The transverse strain of W3MoTe2Se6 (Pmm2) depends on the strain along [001] under uniaxial stress. We look for the setting that gives −0.16 %, within 0.04 %. Each run uses PBE+D3(BJ) in GPAW. Only a fixed set of settings is available: -2, -1, +1 and +2 %.

At +2 % the calculation gives −0.35 %. Our current result is too low. Because a crystal that is stretched in one direction usually shrinks across it, we choose +1 % next. That run gives −0.18 %. That is close enough to −0.16 %, and we stop here after two runs.